For Li4CdP2 (R-3m), the thickness of a film with (11-20) faces giving a minimum direct gap of 1.645 eV, within 0.020 eV, was sought. The runs used HSE06@PBE in GPAW. All crystals were taken in structures that had already been relaxed with PBE. Runs were available for 4.4, 6.6, 8.7 and 10.9 Å, and only for these.

At 4.4 Å, the starting point, the result was 2.001 eV.

Next came 8.7 Å, which gave 1.635 eV. It was chosen because the first run, made at an extreme setting, had given a value that was too high, leaving settings on one side only. This lay close enough to 1.645 eV, and the search was ended after two runs.